Using PET-OMAD-S in UPET, we search for the strain along [001] under uniaxial stress at which the volume per atom of Si5Ge (C2/m) equals 20.349 Å³, give or take 0.009 Å³. Calculations are available only at -1.5, -1, -0.5 and 0 %, so the answer has to be one of these settings.

The first run, at 0 %, gives 20.411 Å³.

Because stretching a crystal usually gives it more volume and the current value is too high, the search moves to -0.5 %. The result there is 20.355 Å³. Since this is within the tolerance of the target value, the search is complete after two runs.